I looked among 10 crystals that contain tellurium for a longitudinal speed of sound of 3.47 km/s, within 0.04 km/s. The longitudinal speed of sound was calculated for one candidate after another, with PET-MAD-S 1.6 in UPET 0.3.1. Values of the mean nearest-neighbour distance from earlier calculations are available for all candidates. They are listed here.

| candidate | structure | mean nearest-neighbour distance (Å) |
|---|---|---|
| CdTe | P3_121 | 2.8692 |
| Sn2TeSe | P4/mmm | 3.1068 |
| GaCuTe2 | I4_1/amd | 2.7707 |
| Sn4TeSe3 | Pm-3m | 3.0648 |
| Mg2Cd3Te3Se2 | Cm | 2.6836 |
| Mg6Te5Se | Cm | 2.7098 |
| Li3TlTeSe2 | P4/mmm | 2.8159 |
| HfTeF2 | P4/mmm | 2.2542 |
| LiInTe2 | P3m1 | 2.7298 |
| CdPbTe2 | R-3m | 3.1135 |

For crystals that contain tellurium, earlier results indicate that a larger mean nearest-neighbour distance mostly goes with a smaller value of longitudinal speed of sound, and I chose the candidates with this in mind. The first candidate is CdPbTe2, and its longitudinal speed of sound comes out as 2.97 km/s. That is too low, so I turned next to a crystal with a smaller mean nearest-neighbour distance: CdTe, whose mean nearest-neighbour distance is 2.8692 Å. It gives 3.21 km/s. A straight line through the last two results puts the target at a mean nearest-neighbour distance of about 2.6045 Å. Of the remaining candidates, Mg2Cd3Te3Se2 comes closest (2.6836 Å), and it gives 3.51 km/s. So this is the crystal that the search was meant to find, reached after three runs.